For Si2GeO6 (C2), we want to find the strain along [001] under uniaxial stress at which the density comes to 3.022 g/cm³, within 0.005 g/cm³. We answer this with calculations using rigid-ion Morse in LAMMPS 22 Jul 2025. The settings available to us are limited to -1.2, 0, +1.2 and +2.4 %, so the search has to stay within these values.

We begin at +1.2 %. This first run gives 2.988 g/cm³. Let us use what we know from physics. The current value is too low, and stretching a crystal usually lowers its density. That points us toward -1.2 %, and the calculation gives 3.047 g/cm³. A straight line through the last two runs reaches the target at about -0.2 %. The nearest setting available is 0 %, and it gives 3.020 g/cm³. We have reached 3.022 g/cm³ within the tolerance, and the search ends here.